The in-plane stress of CsCdCl3 (cubic perovskite) is to reach -2.1 GPa, within 0.2 GPa, by a suitable choice of biaxial strain in the (001) plane. Calculations with PBE in VASP 6.6.1 find it. Runs are possible only at -3, -1.5, +1.5 and +3 %.

We begin at +3 % and obtain 1.5 GPa. So far the result is too high, and more stretching needs more tensile stress. This points to +1.5 %, which gives 0.8 GPa. A straight line through the last two runs reaches the target at about -4.7 %. The nearest available setting is -3 %, which gives -2.1 GPa. This lies within the tolerance, so the search ends after three runs.